Of 11 films with (110) faces, we looked for one with a surface energy of 2.8 J/m² to within 0.1 J/m², calculating the surface energy with PBE in VASP for one candidate at a time.

The mean nearest-neighbour distance of each candidate was known from earlier calculations:

| candidate | crystal structure | film | mean nearest-neighbour distance (Å) |
|---|---|---|---|
| GaInPt(110) | half-Heusler | 4.4 Å | 2.5841 |
| CoNi2Cu(110) | P4mm | 3.5 Å | 2.3909 |
| Li3Mg2(110) | C2/m | 9.1 Å | 2.9163 |
| Co2NiIr(110) | Pmmm | 4.2 Å | 2.4650 |
| NiSi(110) | P2_13 | 9.6 Å | 2.3184 |
| TaCoSb(110) | half-Heusler | 10.5 Å | 2.5059 |
| ZrNbCN(110) | P4/mmm | 9.1 Å | 2.1878 |
| BN(110) | zinc blende | 7.7 Å | 1.5165 |
| VPtSi(110) | half-Heusler | 8.2 Å | 2.4653 |
| TiCu(110) | P4/nmm | 6.6 Å | 2.5586 |
| Al2Cu(110) | antifluorite | 6.1 Å | 2.5033 |

Earlier results for films with (110) faces showed that those with a larger mean nearest-neighbour distance mostly had a lower surface energy, and this guided the choice.

1. The search began with Co2NiIr(110), at 2.0 J/m².
2. Since the result was too low, we chose NiSi(110), with a smaller mean nearest-neighbour distance of 2.3184 Å. It gave 1.0 J/m².
3. For NiSi(110), the value went the wrong way, which showed that the mean nearest-neighbour distance was not the only factor. We carried on. Since the result was too low, we chose BN(110), with a smaller mean nearest-neighbour distance of 1.5165 Å. It gave 2.8 J/m².

With this result the crystal was identified, and the search was complete.